**Finding the biaxial strain in the (0001) plane that sets the volume per atom of CaMgC2O6 (R-3)**

The target is a volume per atom of 10.95 Å³ for CaMgC2O6 (R-3), within 0.02 Å³. The setting to vary is the biaxial strain in the (0001) plane. Each run uses PET-OMat-S in UPET. The choice of setting is limited to -3, -2, -1 and 0 %.

The calculation at 0 % comes first. It gives 11.06 Å³. So far the value is too high. Since stretching a crystal usually gives it more volume, we move to -2 %. The result is 10.85 Å³. Draw a straight line through the last two results. It meets the target near -1.0 %. So the next run is at -1 %, which gives 10.95 Å³. The result is close enough to 10.95 Å³. The search ends after three runs.